Picking out one of the crystals of space group P-3m1 that contain selenium with a given linear thermal expansion coefficient at 300 K

Among 8 crystals of space group P-3m1 that contain selenium, which one has a linear thermal expansion coefficient at 300 K of 21.69 ×10⁻⁶/K, within 0.20 ×10⁻⁶/K? We calculate the linear thermal expansion coefficient at 300 K one candidate at a time with PBEsol in VASP 6.6.1.

From earlier calculations we already know the formation energy of each candidate, which is listed here:

```
candidate,formation energy (eV/atom)
SnPb2SeS2,-0.509
La2SeO2,-3.175
CsAu3Se2,-0.398
MgPb2SeS2,-0.789
Pb3TeSe2,-0.480
SnPb2Se3,-0.507
Sn3TeSe2,-0.392
MgPb2Se3,-0.745
```

So, going by earlier results for crystals of space group P-3m1 that contain selenium, a higher formation energy mostly means a larger linear thermal expansion coefficient at 300 K, and that is how the candidate is chosen. The first candidate is CsAu3Se2, with a linear thermal expansion coefficient at 300 K of 38.39 ×10⁻⁶/K. The result is too high, so a crystal with a lower formation energy comes next: La2SeO2, with a formation energy of -3.175 eV/atom. It gives 9.54 ×10⁻⁶/K. We're below the target, so we pick MgPb2SeS2, whose formation energy of -0.789 eV/atom is higher. That gives 18.17 ×10⁻⁶/K. Since that is too low, Pb3TeSe2, with a higher formation energy of -0.480 eV/atom, is next. Result: 18.56 ×10⁻⁶/K. Let me sum up where we are. The rule behind the search, together with the results in hand, narrows the formation energy of the crystal we need to the range from -0.480 eV/atom to -0.398 eV/atom. None of the remaining untried candidates sits inside it, so the search stops here. The closest value we saw was 18.56 ×10⁻⁶/K, and it belongs to Pb3TeSe2.